Screening crystals of space group R3m for a specified maximum zone-centre phonon frequency without LO shift

The maximum zone-centre phonon frequency without LO shift of 11 crystals of space group R3m is calculated one candidate at a time, with SevenNet-l3i5 in SevenNet, until one reaches 279.7 cm⁻¹ within 20.0 cm⁻¹.

Values of the volume per atom, taken from earlier calculations, are listed for all candidates.

\begin{tabular}{lr}
\hline
candidate & volume per atom (Å³) \\
\hline
TaCrCN & 10.08 \\
NbSi7C8 & 10.95 \\
BaTiO3 & 13.55 \\
AlNiRhIr & 13.47 \\
Al2TeC & 18.53 \\
HfSnPb2O6 & 14.48 \\
BeGeAs2 & 20.40 \\
Zn2Pb3Se2S3 & 30.31 \\
Ga4Sb2AsP & 25.51 \\
ZnCdSe2 & 26.73 \\
In5As4P & 29.01 \\
\hline
\end{tabular}

Among crystals of space group R3m, those with a larger volume per atom have mostly had a lower maximum zone-centre phonon frequency without LO shift in earlier results, and the search uses this. The search starts with BeGeAs2, which gives 516.8 cm⁻¹. This is too high, so the next candidate has a larger volume per atom: In5As4P, with 29.01 Å³. It gives 311.3 cm⁻¹. The value lies above the target, so Zn2Pb3Se2S3 is chosen for its larger volume per atom, 30.31 Å³. It yields 269.2 cm⁻¹. This meets the target within the tolerance, so the search ends here with this crystal.